Out of 15 crystals that contain phosphorus, which one has a longitudinal speed of sound of 5.249 km/s (within 0.200 km/s)? To find out, we calculated the longitudinal speed of sound for the candidates one after the other, using r2SCAN+D3(BJ) in VASP. The table below lists the mean nearest-neighbour distance of each candidate, taken from earlier calculations.

| candidate | structure | mean nearest-neighbour distance (Å) |
|---|---|---|
| Ga2AsP | P-4m2 | 2.38 |
| As3P | R-3m | 2.38 |
| InP | zinc blende | 2.54 |
| Al4Sb3P | P-43m | 2.51 |
| In3Sb2P | Imm2 | 2.64 |
| AlP | zinc blende | 2.36 |
| Ga3SbAsP | Imm2 | 2.45 |
| AlP | Pa-3 | 2.31 |
| BP | zinc blende | 1.95 |
| Mg3P2 | P-3m1 | 2.56 |
| Al4Ga2Sb3As2P | Pm | 2.49 |
| In3SbAsP | Imm2 | 2.64 |
| GaP | zinc blende | 2.35 |
| Ga3As2P | Imm2 | 2.38 |
| Al4As3P | P-43m | 2.40 |

To pick candidates, we used a trend from earlier results for crystals that contain phosphorus. There, a larger mean nearest-neighbour distance mostly comes with a lower longitudinal speed of sound.

The first candidate is InP, and its longitudinal speed of sound comes out as 5.013 km/s. This is lower than we want, so we went to Al4Sb3P, whose mean nearest-neighbour distance of 2.51 Å is smaller. We get 5.365 km/s. That is close enough, so this is the one.